Selection by formation energy within crystals that contain aluminium

A search was undertaken among 11 crystals that contain aluminium for a formation energy of -2.1791 eV/atom, within 0.1000 eV/atom. Candidates are treated individually, with SCAN in VASP 6.6.1. The known values of mean atomic mass for the candidates are collected in the table below.

\begin{tabular}{lrr}
\hline
candidate & structure & mean atomic mass (u) \\
\hline
Ti2NbAl6 & C222 & 38.9 \\
ZrAl2PbO6 & P4/mmm & 44.8 \\
Al6As3P2N & P31m & 38.6 \\
Al4Sb3As & Amm2 & 68.5 \\
SrAlSiH & P3m1 & 35.9 \\
BaTiAl2O6 & P4/mmm & 33.5 \\
CaZrAl2O6 & P4/mmm & 28.1 \\
NbAl5Co4 & P4/mmm & 46.4 \\
Al3Ga2In3N8 & Pm & 42.3 \\
AlPO4 & I-4 & 20.3 \\
Al4As3P & P-43m & 45.5 \\
\hline
\end{tabular}

For crystals that contain aluminium, a higher mean atomic mass has mostly been accompanied by a higher formation energy in earlier results. This relation is used to direct the search. The first candidate is CaZrAl2O6, whose formation energy comes out as -3.3258 eV/atom. The last result is too low, so a crystal with a higher mean atomic mass was taken next: Ti2NbAl6, with a mean atomic mass of 38.9 u. It gave -0.1602 eV/atom. The last two results, taken on a straight line, point to a mean atomic mass of approximately 32.0 u. This is best matched among the remaining crystals by BaTiAl2O6, with 33.5 u. The result was -2.9093 eV/atom. Joining the last two results by a straight line gives a mean atomic mass of about 34.9 u for the target. Among those left, SrAlSiH (35.9 u) is nearest, and its result was -0.5259 eV/atom. After four runs, the search is closed without a suitable crystal. The results obtained, read together with the guiding rule, place the required mean atomic mass between 33.5 u and 35.9 u. No untried candidate lies within these bounds. The nearest value recorded was -2.9093 eV/atom, for BaTiAl2O6.